The task is to determine the pressure that brings the minimum direct gap of H2C9S2N2Cl2 (P-1) to 1.299 eV within 0.009 eV. All runs use PBEsol+D3 in SIESTA 5.4.2. The crystal structures were relaxed beforehand with a different method, HSE06+D3. The set of permitted settings is 0, 0.5, 1, 1.5 and 2 GPa. Runs outside this set are not possible.

The first run, at 0 GPa, gives 1.370 eV. The first run used an end setting of the range and the result was too high. Only settings on one side remain. The next run uses 0.5 GPa, which gives 1.302 eV. The result meets the target of 1.299 eV within tolerance. The search ends after two runs.